Setting the lattice parameter a of GeC (P3m1) by adjusting the pressure

This section determines the pressure for which GeC (P3m1) attains a lattice parameter a of 3.14 Å, to within 0.01 Å, using PBEsol calculations in GPAW. The calculations are possible at the settings 0, 5, 10 and 20 GPa and at no others.

The first calculation, at 5 GPa, gives 3.21 Å. Pressure usually shortens the lattice parameters, as is known from physics. With the current value too high, this fixes the side on which the next setting lies, and 20 GPa was therefore run. Its result was 3.14 Å. With this result the target of 3.14 Å is met within the tolerance, and the search ends.